A worked example: the density of NaYAsBr (R3m) as a function of the pressure

Using LDA in the unnamed code, we will search for the pressure at which the density of NaYAsBr (R3m) comes to 4.829 g/cm³, allowing a deviation of 0.040 g/cm³. You cannot pick any value you like here. Runs are possible at 0, 2, 4, 6 and 8 GPa, and at no other settings.

At 0 GPa, the first run comes out at 4.378 g/cm³.

So far the value is too low. Since pressure raises the density, the next setting should lie on the side this points to, so we try 4 GPa. It gives 4.818 g/cm³.

We are now within the tolerance, which ends the search after two runs.